A search among crystals of four elements for a given volume per atom

We look for a crystal among 14 crystals of four elements whose volume per atom is 18.69 Å³, to within 0.80 Å³. Each candidate is calculated in turn with PW91, using GPAW. For all candidates, the mean atomic mass is known in advance. The values are as follows.

| candidate | structure | mean atomic mass (u) |
|---|---|---|
| ZnCd2SeS2 | P3m1 | 72.2 |
| Mg4SnPbP4 | I-42m | 54.7 |
| InAgAuSb | P3m1 | 135.4 |
| ZnHgSiSe4 | I-4 | 87.1 |
| YAl3Ga2N6 | P3m1 | 32.8 |
| Y2ScAlO6 | P4/mmm | 34.6 |
| NaLiCu2Se2 | P4mm | 52.5 |
| K2TaNbO6 | Fm-3m | 44.8 |
| HfSnTe2Se2 | C2 | 118.4 |
| Cd3HgSeS3 | P3m1 | 89.1 |
| Ca2InAgO4 | P4/mmm | 45.9 |
| LaYGa2O6 | R32 | 46.3 |
| Sr2H2BrCl | P4mm | 48.8 |
| CdHgTeSe | Pmm2 | 129.9 |

Since earlier results for crystals of four elements show that a higher mean atomic mass mostly goes with a larger volume per atom, the mean atomic mass serves as a guide in this search.

Starting with ZnHgSiSe4, we obtain a volume per atom of 26.85 Å³. To bring the value down, we go to a lower mean atomic mass. The candidate NaLiCu2Se2, at 52.5 u, gives 18.26 Å³. This is the crystal that was looked for, so the search ends here.